# A search among crystals that contain antimony for a given band gap

The goal was to identify which of 10 crystals that contain antimony has a band gap of 1.53 eV to within 0.10 eV. For this purpose, the band gap was calculated with HSE06@PBE in GPAW 26.7.0, one candidate after another. The crystal structures used in these calculations had been relaxed beforehand with r2SCAN. The mean atomic mass of each candidate is already known and is listed in the following table.

```
candidate     structure  mean atomic mass (u)
K2AgSbF6          Fm-3m                    42
AgSbS2             C2/c                    73
Al6Sb4AsP            Pm                    63
Ga6In2SbAsP6         P1                    64
NbSbO4             Pnna                    46
NaSbS2             C2/c                    52
Tl3SbBr6          Fm-3m                   121
Al2Ga3InSb6          Cm                    92
Y2Mg3Sb4          P-43m                    82
Na3SbO4           P-43n                    32
```

The choice of candidates was guided by earlier results for crystals that contain antimony, in which a higher mean atomic mass mostly goes together with a smaller band gap. The search started with K2AgSbF6, whose band gap comes out as 3.34 eV. As the value lies above the target, the search continued with AgSbS2, which has a higher mean atomic mass of 73 u and gives 2.16 eV. A straight line through the last two results puts the target at a mean atomic mass of about 90 u. Of the candidates left, Al2Ga3InSb6 comes nearest, with 92 u. It gives 0.67 eV. Going by a linear estimate through the last two results, the target lies at a mean atomic mass near 81 u. Among the remaining crystals, Y2Mg3Sb4 is closest with 82 u, and it gives 1.64 eV. The search does not yield a crystal with the desired properties. On the basis of the results already in hand and the rule that directed the choice of candidates, such a crystal would have a mean atomic mass from 82 u to 92 u, but none of the untried candidates lies in this range. The nearest approach to it came from Y2Mg3Sb4, with 1.64 eV.